Screening crystals that contain tungsten for a target Debye temperature

Target: a Debye temperature of 342.6 K, within 10.0 K, among 14 crystals that contain tungsten. Each candidate is calculated in turn using PET-OMAD-S in UPET. The volume per atom of each candidate, from earlier calculations, is listed below.

| candidate | structure | volume per atom (Å³) |
|---|---|---|
| LiW2O6 | Fm-3m | 12.5 |
| Cr3W | Fm-3m | 12.4 |
| Nb2WMo2 | R-3m | 16.2 |
| CaWO4 | I4_1/a | 12.8 |
| NbW2CN2 | P-6m2 | 10.4 |
| Ti5Ru4W | P4/mmm | 14.4 |
| W3Mo2Si10 | C2/m | 13.3 |
| VWSi3Ge | Amm2 | 13.4 |
| AlWAsC | P3m1 | 16.1 |
| TaW3 | P2/m | 16.1 |
| HfWN2 | C2/m | 10.8 |
| ZnWS4 | P2/c | 20.8 |
| NbWSi2Ge2 | Amm2 | 14.6 |
| TaW7 | Pm-3 | 16.2 |

Earlier results suggest that, within crystals that contain tungsten, the Debye temperature is mostly lower where the volume per atom is larger. This informs the next choice.

A first calculation, for Cr3W, gives 424.4 K. Too high, so the search moves to a larger volume per atom and takes VWSi3Ge, with 13.4 Å³. The result is 586.6 K. Contrary to the rule of thumb, the result for VWSi3Ge moves away from the target, so the volume per atom is only a rough guide. The search continues. As the value is above the target, Nb2WMo2 is chosen next for its larger volume per atom of 16.2 Å³. It yields 339.4 K. This crystal is the one sought, and the search ends.